Which of 13 crystals of space group I-4 has an effective hole mass of 0.23 mₑ, within 0.04 mₑ? The effective hole mass is calculated with r2SCAN in VASP, one candidate at a time. The minimum direct gap of each candidate is known from earlier calculations:

| candidate | minimum direct gap (eV) |
|---|---|
| GaIn4P5 | 1.24 |
| Al2CuAuSe4 | 1.06 |
| MgHg4S5 | 0.56 |
| HfSn5N8 | 0.77 |
| In2CdSe4 | 1.45 |
| ZnAlGaS4 | 3.52 |
| Al4SeC2S | 1.87 |
| Mg2GeSnP4 | 1.90 |
| KLaZrHfO6 | 4.38 |
| Si9C | 1.35 |
| AlInCu2Te4 | 0.96 |
| MgCuAgSiSe4 | 1.14 |
| Sc2CdTe4 | 2.04 |

In previous results for crystals of space group I-4, the effective hole mass is mostly larger when the minimum direct gap is larger. That trend guides which candidate to try.

For ZnAlGaS4, the first candidate, the result is 0.56 mₑ. Since the value lies above the target, we take Sc2CdTe4, whose minimum direct gap is smaller at 2.04 eV. Its result is 2.27 mₑ. For Sc2CdTe4 the value went the wrong way. This shows that minimum direct gap is only a rough guide, and the search continues. Since the value lies above the target, we take MgHg4S5, whose minimum direct gap is smaller at 0.56 eV. Its result is 0.21 mₑ. That matches the target 0.23 mₑ within the tolerance, and the search ends after three runs.